# A target bulk modulus among crystals that contain titanium

Which of 12 crystals that contain titanium has a bulk modulus of 150 GPa, within 6 GPa? The bulk modulus is calculated for one candidate at a time with PET-MAD-S 1.6 in UPET 0.3.1.

The table below lists the formation energy for each candidate. These values come from earlier calculations.

```
candidate            formation energy (eV/atom)
Ti3SiGe2 (P6_3/mmc)                       -0.50
Ti2MoSiC2 (P6_3mc)                        -0.75
Ti8CN3 (P2/m)                             -1.32
Ti2SiSn (Pmn2_1)                          -0.41
TiV2C3 (P-3m1)                            -0.75
Ti3Al2W (P4/mmm)                          -0.30
Ti4BN3 (Pm-3m)                            -1.67
TiTaCN (Cm)                               -1.27
TiWSi4 (F222)                             -0.39
TiRuGe (P4/nmm)                           -0.61
ZrTiNb4Si12 (P2)                          -0.52
TiSiN2 (R-3m)                             -1.11
```

Among crystals that contain titanium, a higher formation energy mostly goes with a lower bulk modulus, as earlier results show. We use this to choose among the candidates.

The first calculation is for Ti3SiGe2 and gives 112 GPa.

To raise the result, we choose a lower formation energy. The candidate TiV2C3 (-0.75 eV/atom) gives 233 GPa.

Linear estimate from the last two results: formation energy about -0.58 eV/atom. The nearest remaining candidate, TiRuGe at -0.61 eV/atom, gives 151 GPa.

This matches the target of 150 GPa within the tolerance, so this crystal is the one we are looking for.